We look for a crystal among 12 crystals that contain phosphorus with a shear modulus of 14.97 GPa, to within 1.00 GPa. Each candidate is calculated separately, using MACE-MPA-0 in MACE. For each candidate, the mean nearest-neighbour distance is already available from earlier calculations. The values are as follows.

```
candidate          mean nearest-neighbour distance (Å)
Li4Ru3MoP4 (Amm2)                               2.4161
NiPb3P4 (I-42m)                                 2.3935
Ga3As2P (Imm2)                                  2.4152
AlGa3P2N2 (Cm)                                  2.0799
Ga5SbAs4P2 (R3)                                 2.4429
Fe3NiAsP (Pmn2_1)                               2.2673
In6Sb2P3N (P3m1)                                2.5326
CdSnP2 (R3m)                                    2.5250
Al5B2As5P2 (R3m)                                2.2965
MgAg6P4 (P-6m2)                                 2.6778
Ga5As2P2N (R3m)                                 2.2836
SrHgPI (Pmm2)                                   2.8374
```

Among crystals that contain phosphorus, a larger mean nearest-neighbour distance has mostly gone with a lower shear modulus in earlier results, and the search uses this to choose the next candidate.

The first candidate is Ga5SbAs4P2, and its shear modulus comes out as 21.12 GPa. Too high, so we choose a larger mean nearest-neighbour distance. The next candidate is In6Sb2P3N (2.5326 Å), which gives 14.68 GPa. This is the crystal the search was looking for.